For Sc2GaInO6 (R3), the biaxial strain in the (11-20) plane is to be found at which the volume per atom equals 11.911 Å³ within 0.030 Å³. Runs are made with MACE-MPA-0 in MACE. The available settings are restricted to -2, -1, 0, +1 and +2 %.

The search is begun at -2 %, where 11.509 Å³ is found. Because stretching a crystal usually gives it more volume, a value that is too low indicates on which side the search should continue. Accordingly, 0 % is tried next, and 11.779 Å³ is obtained. The last two runs, joined by a straight line, put the target at roughly +1.0 %. The run is made at +1 %, the nearest available setting, and gives 11.912 Å³. Agreement with the target within the tolerance is reached, and the search is closed, three runs having been made.